# Selecting among sheets that contain molybdenum by energy above the bulk

Among 11 sheets that contain molybdenum, we seek one with an energy above the bulk of 0.38 J/m², allowing a deviation of 0.01 J/m². Each candidate is calculated separately with LDA, using CP2K 2026.2.

Earlier calculations give the layer spacing of each candidate, and these values are listed in the following table.

<table>
<tr><th>candidate</th><th>form</th><th>layer spacing (Å)</th></tr>
<tr><td>MoS2</td><td>4 layers</td><td>5.93</td></tr>
<tr><td>MoTe2</td><td>4 layers</td><td>6.96</td></tr>
<tr><td>Mo3SeS5</td><td>2 layers</td><td>6.01</td></tr>
<tr><td>ZrMoS4</td><td>2 layers</td><td>5.86</td></tr>
<tr><td>MoTeS</td><td>2 layers</td><td>6.50</td></tr>
<tr><td>CoMoSe2S2</td><td>2 layers</td><td>5.83</td></tr>
<tr><td>VMoS4</td><td>2 layers</td><td>5.84</td></tr>
<tr><td>MoSe2</td><td>4 layers</td><td>6.37</td></tr>
<tr><td>MoSnS4</td><td>2 layers</td><td>5.56</td></tr>
<tr><td>Mo2Te3Se</td><td>2 layers</td><td>6.81</td></tr>
<tr><td>TiMoS4</td><td>2 layers</td><td>5.76</td></tr>
</table>

For sheets that contain molybdenum, earlier results show that the layer spacing and the energy above the bulk mostly move in opposite directions, with a larger layer spacing usually meaning a lower energy above the bulk. This pattern guided which candidates were tried.

For MoSnS4, the first crystal tried, the result is 0.43 J/m². Since the value lies above the target, the search moves to a larger layer spacing and takes CoMoSe2S2 (5.83 Å), which yields 0.40 J/m². According to a linear estimate based on the last two results, a layer spacing of about 6.01 Å should meet the target. Of the remaining candidates, Mo3SeS5 lies closest at 6.01 Å, and the calculation returns 0.35 J/m². A straight line through the last two results puts the target at a layer spacing of about 5.90 Å. Of the candidates left, MoS2 comes closest, with 5.93 Å, and gives 0.38 J/m². This crystal is therefore the one the search was looking for, found after four runs.